Selecting a crystal from crystals of space group Immm by its mean nearest-neighbour distance

This section asks which of 15 crystals of space group Immm reaches a mean nearest-neighbour distance of 1.9553 Å, to within 0.0400 Å. Candidates are calculated one by one with PBEsol in the unnamed code.

The following table lists the mean atomic mass, which is known for every candidate.

| candidate | mean atomic mass (u) |
|---|---|
| Pb3Se2S | 135 |
| Sc2Se3 | 65 |
| Mn5In6Co | 85 |
| Mg3Te2Se | 68 |
| VMo3 | 85 |
| Mg3RuC4 | 28 |
| Y2Se3 | 83 |
| PdRh2 | 104 |
| TaNbSi2 | 83 |
| Sr3Fe2O5 | 45 |
| CuPb2O3 | 88 |
| YSc4N5 | 34 |
| KNaBi8I2O12 | 91 |
| Li2MnO2 | 20 |
| Ni2Mo | 71 |

Earlier results for crystals of space group Immm point to a relation between mean atomic mass and mean nearest-neighbour distance. A higher mean atomic mass mostly comes with a larger mean nearest-neighbour distance. The search is guided by this relation.

1. Mn5In6Co is calculated first. The result is 2.6675 Å.
2. Since the result lies above the target, a crystal with a lower mean atomic mass is taken next: Li2MnO2, at 20 u, which gives 1.9309 Å.

Li2MnO2 meets the target of 1.9553 Å with 1.9309 Å. The search ends after two runs.